This protocol describes a search for the thickness of a hydrogen-capped film with (11-20) faces at which the minimum direct gap of SiC (wurtzite) equals 5.5 eV within 0.1 eV. All runs use PBE0@PBE in GPAW 26.7.0. We took the crystal structures from an earlier relaxation with PBE. For this question, only the settings 4.6, 6.2, 7.7 and 9.3 Å are open to us in the runs.

The first run, at 7.7 Å, gives 4.7 eV. Too low. To learn the direction, we make a second run at 6.2 Å, which yields 5.1 eV. Since the last step moved toward the target but fell short, we continue in the same direction to 4.6 Å, which yields 5.4 eV. This lies within the tolerance around the target of 5.5 eV, so the search ends after three runs.